## A target mean nearest-neighbour distance among crystals that contain aluminium

This search goes through 13 crystals that contain aluminium for a mean nearest-neighbour distance of 2.76 Å, within 0.04 Å. r2SCAN+SOC calculations in VASP treat one candidate at a time.

The table lists the known mean atomic mass for each candidate.

```
candidate     structure  mean atomic mass (u)
AlIr          CsCl type                 109.6
AlB2PN2            P3m1                  17.9
AlN           rock salt                  20.5
AlIn2Sb2As           Pm                  95.8
Sc2AlInN4        P4/mmm                  36.0
ScAl3        Cu3Au type                  31.5
AlIn5Sb6             Cm                 111.0
AlF3          ReO3 type                  21.0
Al2CuRu          P4/mmm                  54.6
AlRu          CsCl type                  64.0
Sc2AlGaN4        P4/mmm                  30.3
AlRh          CsCl type                  64.9
AlSb        zinc blende                  74.4
```

Earlier results for crystals that contain aluminium suggest that a higher mean atomic mass usually comes with a larger mean nearest-neighbour distance. The search uses this. The search starts with Sc2AlGaN4, which gives 2.14 Å. Below the target. AlSb has a higher mean atomic mass, 74.4 u, and gives 2.68 Å. Since the value is too low, AlIn2Sb2As is tried next for its higher mean atomic mass of 95.8 u. It gives 2.64 Å. Contrary to the guide, AlIn2Sb2As moves the result away from the target. Other factors besides the mean atomic mass matter here. The search continues. Since the value is too low, AlIr is tried next for its higher mean atomic mass of 109.6 u. It gives 2.59 Å. The result of AlIr is further from the target, not closer. So more than the mean atomic mass is at work. The search goes on. Since the value is too low, AlIn5Sb6 is tried next for its higher mean atomic mass of 111.0 u. It gives 2.78 Å. This meets the target: AlIn5Sb6, with 2.78 Å. Total: five runs.